### Finding the biaxial strain in the (0001) plane that gives Ga5SbAs2P2 (R3m) a chosen volume per atom

The question now is at which biaxial strain in the (0001) plane the volume per atom of Ga5SbAs2P2 (R3m) reaches 23.7 Å³, to within 0.1 Å³. I answer it with PET-OMAD-S calculations in UPET 0.3.1. Keep in mind that the only settings I am able to compute are -3, -1.5, 0, +1.5 and +3 %.

At +1.5 % I obtain 23.2 Å³.

So far the result is too low, and I know that stretching a crystal usually gives it more volume. That points me to +3 %. It gives 23.7 Å³.

This is near enough to 23.7 Å³, and the search is finished.